### Adjustment of thickness of a film with (001) faces to set the ionisation energy of NaCl (rock salt)

At which thickness of a film with (001) faces does the ionisation energy of NaCl (rock salt) come to 7.720 eV, within 0.003 eV? Runs with HSE06@PBE in GPAW 26.7.0 were made to find out. The structures used here came from an earlier relaxation with r2SCAN. The set of settings was fixed in advance at 5.6, 8.4, 11.2 and 14 Å, so runs could be made at these values only.

At 5.6 Å, the first run gave 7.862 eV. With the first run already at the end of the available settings and its result too high, only one side was left to search. The run at 11.2 Å followed and gave 7.728 eV. The right way, but not far enough: a run at 14 Å, further along, gave 7.720 eV. With this the target was reached within the tolerance. The search took three runs in total.